**Search among crystals of space group I-4m2 for a given maximum atomic spin moment**

The task is to find which of 15 crystals of space group I-4m2 has a maximum atomic spin moment of 0.73 μB, within 0.10 μB. Single-candidate runs with PBEsol in GPAW are used.

Earlier calculations give the following values of the density of states near the Fermi level for the candidates.

```
candidate,DOS within 0.2 eV of the Fermi level (states/eV per atom)
CoNiCu2,1.22
RbMn2AsSe,0.59
LiMnAgS2,0.32
CoNi2Ir3Si3,1.07
SrMnNiAs2,0.61
CaCoNiAs2,0.77
BaNbMnSb2,0.57
BaNbMnP2,0.53
BaCoPtAs2,0.71
BaNbMnAs2,0.50
SrMnAuAs2,0.27
LaCoCuSi2,0.70
BaNbMnBi2,0.55
CoNi2Pd,1.23
CsCoCuS2,0.81
```

For crystals of space group I-4m2, earlier results indicate that the maximum atomic spin moment is mostly smaller when the density of states near the Fermi level is higher. This is used to select candidates.

Run 1: SrMnAuAs2, maximum atomic spin moment 3.60 μB.

This is too high, so a crystal with a higher density of states near the Fermi level is next: CoNi2Ir3Si3, with a density of states near the Fermi level of 1.07 states/eV per atom. It gives 0.79 μB.

This crystal satisfies the tolerance for the target value 0.73 μB, which ends the search after two runs.